The aim was to find the biaxial strain in the (0001) plane at which the minimum direct gap of Si4SnC5 (R3m) reached 2.468 eV, within 0.010 eV. Calculations with PBEsol in Quantum ESPRESSO were used to answer this. Calculations could be carried out only at -1.5, 0, +1.5 and +3 %.

Starting at 0 %, the calculated value was 2.388 eV. Being too low, the first result alone did not indicate which way to move. A second run at -1.5 % gave 2.267 eV.

A straight line through the last two runs reached the target at about +1.0 %. The nearest setting available was +1.5 %, which gave 2.471 eV. This met the tolerance, and no further runs were needed. In total, three runs were made.

The table below lists every run described above, in the order in which it was carried out.

| strain (%) | minimum direct gap (eV) |
|---|---|
| 0 | 2.388 |
| -1.5 | 2.267 |
| 1.5 | 2.471 |